The task is to find, among 8 crystals of space group Pnma, a crystal whose effective electron mass is 1.0 mₑ, within 0.1 mₑ. Each candidate is calculated in turn with GLLB-SC as implemented in GPAW. The calculations start from structures that had been relaxed with r2SCAN.

The band gap of each candidate is known from earlier calculations and is listed in the following table.

| candidate | band gap (eV) |
|---|---|
| KTaO3 | 4.295 |
| Bi2Se3 | 1.938 |
| BiSeI | 2.827 |
| KClO3 | 8.729 |
| SrSnO3 | 4.016 |
| LiTaO3 | 5.205 |
| K2ZrO3 | 7.582 |
| NaTaO3 | 4.647 |

Earlier results for crystals of space group Pnma show a tendency for the effective electron mass to be larger when the band gap is larger. This is used to guide the selection.

For NaTaO3, the first candidate, the effective electron mass comes out as 1.7 mₑ.

Since the result is too high, the next candidate should have a smaller band gap. We choose BiSeI, with 2.827 eV, and obtain 0.4 mₑ.

A straight line through the last two results puts the target at a band gap of about 3.667 eV. Of the crystals left, SrSnO3 comes nearest, with 4.016 eV, and gives 0.4 mₑ.

With the result below the target, we continue with KTaO3, whose band gap is larger at 4.295 eV. It gives 1.4 mₑ.

The search ends here without a match for the target of 1.0 mₑ. The results obtained so far, read alongside the guiding rule, indicate that the wanted crystal should have a band gap between 4.016 eV and 4.295 eV. No candidate that remains untried has a band gap in this interval. Of the crystals computed, KTaO3 came closest, with a value of 1.4 mₑ.